Search for a specified formation energy among crystals that contain lead

Among 10 crystals that contain lead, a crystal with a formation energy of −3.06 eV/atom within 0.08 eV/atom is sought. The formation energy is obtained for one candidate after another from PBE+U calculations in VASP. The table below lists the known mean atomic mass for each candidate.

```
candidate            mean atomic mass (u)
V6MnPb2O18 (R3)                     39.37
CoGe2PbO7 (Cmcm)                    47.58
Ba4EuGa5Pb (Amm2)                  114.28
SrV2PbO6 (Amm2)                     49.27
Ca2Fe2PbO7 (Cmc2_1)                 42.59
NaV2PbF9 (C2/c)                     38.70
NiPbAsO4 (P-1)                      57.83
Cr4FePbO8 (I-4m2)                   42.79
EuRh6Pb6 (Cmcm)                    154.82
Mn3Pb2O9 (Cc)                       51.66
```

The selection relies on a trend seen in earlier results for crystals that contain lead: those with a higher mean atomic mass mostly have a higher formation energy.

For V6MnPb2O18, the first candidate, the calculated formation energy is −2.18 eV/atom. With the result too high, a candidate with a lower mean atomic mass is selected, namely NaV2PbF9 at 38.70 u. It yields −3.09 eV/atom. This crystal matches the target of −3.06 eV/atom within the tolerance. The search ends after two runs.